# Screening crystals that contain yttrium by maximum zone-centre phonon frequency without LO shift

Our search covers 10 crystals that contain yttrium. The target is a maximum zone-centre phonon frequency without LO shift of 801.39 cm⁻¹ with a tolerance of 9.00 cm⁻¹. Each step is one calculation with MACE-MPA-0+D3(BJ) in MACE.

Earlier calculations provide a useful starting point. The table lists the mean nearest-neighbour distance of every candidate.

| candidate | mean nearest-neighbour distance (Å) |
|---|---|
| Y3NbO7 (Cmcm) | 2.103 |
| KYHf2O6 (I-42m) | 2.172 |
| YSc2N3 (C2/m) | 2.273 |
| KYSn2O6 (Amm2) | 2.148 |
| Y2MgZrO6 (P2_1/c) | 2.109 |
| YTaO4 (C2/m) | 1.983 |
| LuYAl2O6 (I-42m) | 1.954 |
| Ba2YBiO6 (P4/mmm) | 2.309 |
| KYSi2O6 (I-42m) | 1.940 |
| KYTi2O6 (I-42m) | 2.064 |

Earlier results for crystals that contain yttrium show that those with a larger mean nearest-neighbour distance mostly have a lower maximum zone-centre phonon frequency without LO shift. We use this to guide the choice. Our first calculation is for KYSi2O6. The maximum zone-centre phonon frequency without LO shift is 876.66 cm⁻¹. That is too high, so next we pick a crystal with a larger mean nearest-neighbour distance: KYTi2O6, at 2.064 Å. It gives 800.04 cm⁻¹. KYTi2O6 meets the target with 800.04 cm⁻¹. The search ends after two runs.